Candidates are taken from 8 crystals that contain gallium and calculated one by one with SIESTA 5.4.2 at the LDA level, until one has an effective electron mass within 0.007 mₑ of 0.086 mₑ. Crystal structures were relaxed with HSE06 before these calculations. Values of the band gap, known from earlier calculations, are:

| candidate | band gap (eV) |
|---|---|
| ZnGa2CdCu2S6 (P1) | 0.5 |
| Li2AlGaSe4 (I-4) | 2.5 |
| GaCuS2 (I-42d) | 1.0 |
| AlGaCu2Se4 (I-4) | 0.6 |
| Al2GaBiO6 (R3) | 2.5 |
| RbGaSbH (P3m1) | 0.5 |
| Sc3Ga5N8 (I-4m2) | 2.2 |
| AlGaAg2Se4 (I-4) | 0.7 |

For crystals that contain gallium, earlier results indicate that the effective electron mass is mostly larger where the band gap is larger. Candidates are selected accordingly.

1. Candidate 1: RbGaSbH, result 0.045 mₑ.
2. This is too low, so a crystal with a larger band gap is next: AlGaAg2Se4, with 0.7 eV. It gives 0.091 mₑ.

This crystal is the one that was looked for.